Finding the biaxial strain in the (001) plane that gives MgScGe2 (Amm2) a chosen density

For MgScGe2 (Amm2), which biaxial strain in the (001) plane gives a density of 4.658 g/cm³? Within 0.010 g/cm³ is close enough. Calculations with PBEsol in GPAW will tell. Bear in mind that the runs are limited to -1.6, -0.8, 0, +0.8 and +1.6 %.

The first run is at 0 %. It gives 4.719 g/cm³. The result so far is too high. Physics gives a guide here: stretching a crystal usually lowers its density. Following it, we choose +0.8 % and obtain 4.661 g/cm³. That lies within the tolerance. The search is complete after two runs.